Task: find the share of Sn replaced by Pb that gave CoSn2 (I4/mcm) a mean nearest-neighbour distance of 2.84 Å, to within 0.01 Å. The calculations were done with r2SCAN in the unnamed plane-wave code. Runs could be carried out only at 0, 25, 50, 75 and 100 %, so the search was restricted to these settings.

The first run, at 25 %, gave 2.72 Å. The value was too low. Since one run could not tell us the direction, we tried 50 % next and obtained 2.74 Å. That step moved in the right direction but fell short, so we went on to 100 % and obtained 2.84 Å. With the result inside the tolerance around the target of 2.84 Å, the search finished after three runs.